# Screening crystals of space group Pm-3m by linear thermal expansion coefficient at 300 K

Among 12 crystals of space group Pm-3m, one with a linear thermal expansion coefficient at 300 K of 41 ×10⁻⁶/K, within 1 ×10⁻⁶/K, is wanted. The calculations are done with PBEsol in VASP, candidate by candidate.

The Debye temperature of each candidate is known from earlier calculations and is listed below.

\begin{tabular}{lr}
\hline
candidate & elastic Debye temperature (K) \\
\hline
ScAl3N4 & 1079.1 \\
Li3AuO & 342.2 \\
Sr3CaTe4 & 217.8 \\
Ca3PbTe4 & 218.8 \\
LuTi3N4 & 746.3 \\
Hf3NbC4 & 601.8 \\
Y3SnC & 394.9 \\
Ti4CN3 & 992.8 \\
Y4As3P & 372.6 \\
CsRb3I4 & 104.5 \\
Sr3CaS4 & 359.4 \\
Sr3CaSe4 & 280.3 \\
\hline
\end{tabular}

We can narrow the search with a trend seen in earlier results for crystals of space group Pm-3m: those with a higher Debye temperature mostly have a smaller linear thermal expansion coefficient at 300 K.

A first calculation for ScAl3N4 gives 9 ×10⁻⁶/K.

Too low. The next choice is CsRb3I4, with a lower Debye temperature of 104.5 K, and it yields 41 ×10⁻⁶/K.

This result meets the tolerance, so this crystal is the one we wanted.